Protocol: selecting one of the crystals of space group P4/nmm by its mean nearest-neighbour distance

Aim: a crystal among 10 crystals of space group P4/nmm with a mean nearest-neighbour distance of 2.60 Å, within 0.03 Å. Method: rSCAN in VASP, one candidate at a time. The table lists the known mean atomic mass of each candidate.

| candidate | mean atomic mass (u) |
|---|---|
| PdMoGe | 91.7 |
| NiSiGe | 53.1 |
| Bi | 209.0 |
| TiAl | 37.4 |
| HfAg | 143.2 |
| HfAu | 187.7 |
| Cu2Sb | 83.0 |
| NaMgAs | 40.7 |
| RbCdSb | 106.5 |
| NaFeAs | 51.3 |

For crystals of space group P4/nmm, earlier results show the mean atomic mass and the mean nearest-neighbour distance mostly rising together: a higher mean atomic mass, a larger mean nearest-neighbour distance. I choose the candidates with this in mind.

1. For the first candidate, HfAu, the result is 2.84 Å.
2. Since the result exceeds the target, I choose HfAg, with a lower mean atomic mass of 143.2 u. It yields 2.88 Å.
3. With HfAg, the value moved away from the target. This shows that the mean atomic mass is not the only thing that counts. I continue. With the result above the target, I go to a lower mean atomic mass and calculate Cu2Sb (83.0 u). It gives 2.58 Å.

This crystal is the one I was looking for, so the search ends here.